This page tracks a search for the pressure that brings the Grüneisen parameter of Y (hcp) to 0.60 within 0.01, with each run done in VASP at the PBEsol level. Runs are only possible at the following settings: 0, 1, 2 and 4 GPa.

At 4 GPa, the first calculation yields 0.46.

The first run used the setting at the very end of the range, and its result came out too low. That leaves only the settings on one side of it, so the next run used 1 GPa, which gave 0.60. The result is within the tolerance, which completes the search after two runs.